Finding the strain along [100] under uniaxial stress that gives TaNbN2 (Amm2) a target volume per atom

The target is a volume per atom of 10.90 Å³ for TaNbN2 (Amm2), within 0.01 Å³. We calculate with MACE-MPA-0 in MACE to locate the strain along [100] under uniaxial stress that gives it. Runs are available at -1, -0.5, 0, +0.5 and +1 % and at no other setting.

The first run, at 0 %, gives 10.85 Å³. With the value too low, the study turns to the side that the physics favours, because stretching a crystal usually gives it more volume. It runs +1 % and obtains 10.90 Å³. That meets the target of 10.90 Å³ within the tolerance, and the search stops after two runs.